Finding the biaxial strain in the (001) plane at which Mg2Zn2Te3Se (Pm) reaches a target minimum direct gap

Target: a minimum direct gap of 0.710 eV ± 0.007 eV for Mg2Zn2Te3Se (Pm). Runs with PBEsol in GPAW vary the biaxial strain in the (001) plane until the target is met. Runs are possible only at 0, +1, +2 and +3 %.

The first run, at 0 %, gives 0.758 eV. The first run uses the setting at one end of the range and gives a value that is too high. Only settings on one side remain, so +2 % comes next. It gives 0.706 eV. This meets the target of 0.710 eV within the tolerance, and the search stops. To reach 0.710 eV exactly, interpolation suggests a setting of about +1.85 %.